We search 12 crystals that contain aluminium for a minimum direct gap of 1.5 eV, with a tolerance of 0.1 eV. Candidates are calculated one by one using PBE+D3(BJ) in GPAW. The following table gives the mean nearest-neighbour distance of the candidates, taken from earlier calculations.

| candidate | structure | mean nearest-neighbour distance (Å) |
|---|---|---|
| Al3SbAsP | Cm | 2.431 |
| LuAlO3 | P6_3/mmc | 1.938 |
| AlB3P4 | Pmm2 | 1.914 |
| Al2GaN3 | P3m1 | 1.905 |
| Al3Ga5Te8 | P3m1 | 2.577 |
| AlN | wurtzite | 1.893 |
| AlCuSe2 | I-42d | 2.406 |
| Al2Ga6Te3Se3S2 | Pm | 2.471 |
| AlGaIn2Te2Se2 | Pm | 2.584 |
| AlGa2InTe4 | P3m1 | 2.635 |
| Al4Se3S | P-6m2 | 2.420 |
| Al4Se3S3 | P2/m | 2.402 |

Among crystals that contain aluminium, a larger mean nearest-neighbour distance has mostly gone with a smaller minimum direct gap in earlier results. The search uses this to choose candidates.

For AlB3P4, the first candidate, the calculation gives 0.7 eV.

This is too low, so the next candidate has a smaller mean nearest-neighbour distance: AlN, with 1.893 Å. It gives 4.2 eV.

Since the value is above the target, the next choice is Al2GaN3, whose mean nearest-neighbour distance is larger at 1.905 Å. The result is 2.9 eV.

The search ends without a match. Based on the results so far and the search rule, the wanted crystal should have a mean nearest-neighbour distance between 1.905 Å and 1.914 Å, but none of the untried candidates falls in that range. The closest result came from AlB3P4, with 0.7 eV.